## Screening point defects in crystals that contain aluminium by substitution energy

The target is a substitution energy of 4.03 eV, within 0.10 eV, among 10 point defects in crystals that contain aluminium. Each candidate's substitution energy is calculated in turn with r2SCAN in VASP 6.6.1.

Earlier calculations already give the distance to the site's neighbours of every candidate. They are listed below.

```
candidate,crystal structure,defect,mean distance to neighbours (Å)
NbAl10W,P312,"Si-doped, cell of 48 atoms",2.78
Al4GaInAs6,C222,"Sb-doped, cell of 24 atoms",2.62
ScAl,CsCl type,"Au-doped, cell of 32 atoms",2.92
VAl3,I4/mmm,"Si-doped, cell of 36 atoms",2.71
AlN,wurtzite,"Nb-doped, cell of 48 atoms",2.10
Al2CdSnO6,P-3m1,"Ag-doped, cell of 40 atoms",2.24
LaY2AlO6,R3,"Sr-doped, cell of 30 atoms",2.50
KAlSiO4,P31c,"Ge-doped, cell of 42 atoms",1.74
LaAl6,P4/nbm,"Zr-doped, cell of 28 atoms",3.15
TiAlRu2,Heusler,"Ga-doped, cell of 32 atoms",2.63
```

Earlier results for point defects in crystals that contain aluminium show that those with a larger distance to the site's neighbours mostly have a lower substitution energy. I used this to choose the candidates. Ag-doped Al2CdSnO6 comes first. The calculation gives 2.82 eV. The result is below the target, so I took Nb-doped AlN, with a smaller distance to the site's neighbours of 2.10 Å. It gives 4.04 eV. This is the crystal I was looking for, so the search ends here.